At what biaxial strain in the (11-20) plane does GaN (wurtzite) have a minimum optical phonon frequency of 140.73 cm⁻¹, to within 0.60 cm⁻¹? I find out with calculations in LAMMPS 22 Jul 2025, using Tersoff. Only the settings -3.6, -2.4, -1.2 and 0 % are open to calculation.

Beginning with −1.2 %, I get 150.52 cm⁻¹.
The value is above the target. A single run does not tell me the direction, so I try 0 % next and get 153.65 cm⁻¹.
That moved away from the target. I go to the other side, to −2.4 %, and get 146.82 cm⁻¹.
From the last two runs, a straight line points to about −4.5 %. At −3.6 %, the nearest available setting, the result is 140.72 cm⁻¹.
The result falls inside the tolerance, and I stop the search at this point.